The question addressed here is which strain along [001] under uniaxial stress yields a transverse strain of -0.296 % for Ta3Si (P4_2/n), within 0.050 %. It is answered by PET-OMAD-S calculations in UPET 0.3.1. Runs can be carried out at -1.6, -0.8, +0.8 and +1.6 % and at no other settings.

A first run at +1.6 % gives -0.507 %. The last value was found to be too low. This points to the side of +0.8 %, because a crystal that is stretched in one direction usually shrinks across it, and a value of -0.267 % was obtained with that setting. This is within the tolerance of the target, -0.296 %, and the search was ended after two runs. Interpolating between the results, a value of exactly -0.296 % corresponds to a setting of approximately +0.897 %.